Which strain along [010] under uniaxial stress gives TaNbMo3 (Cm) the wanted volume per atom

The volume per atom of TaNbMo3 (Cm) was to be brought to 16.06 Å³, within 0.01 Å³, by choosing the strain along [010] under uniaxial stress. Each run used PBEsol in VASP 6.6.1. Runs were possible only at -2, -1, 0, +1 and +2 %.

The first run, at 0 %, gave 16.13 Å³.

The last value came out too high. As stretching a crystal usually gives it more volume, the appropriate side was clear, and -2 % produced 15.99 Å³.

A straight line through the two latest runs gave about -1.0 % for the target, so the next run was at -1 %, the closest available. It gave 16.06 Å³.

The result fell inside the tolerance, so no further runs were made. The search took three runs.